This search asks which biaxial strain in the (001) plane gives NbAs (I4_1md) a maximum zone-centre phonon frequency without LO shift of 247.5 cm⁻¹, within 2.0 cm⁻¹. The calculations are done with PBE in CP2K. Runs can be done at -2.4, -1.2, 0, +1.2 and +2.4 %, but not at any setting in between or beyond.

The search begins at 0 %, with a result of 261.9 cm⁻¹.

That is too high, and one run does not show which way to go, so a second run is made at +2.4 %. It gives 246.4 cm⁻¹.

That falls close enough to 247.5 cm⁻¹, and the search is done.

If we interpolate between the runs, the value of exactly 247.5 cm⁻¹ falls at about +2.23 %.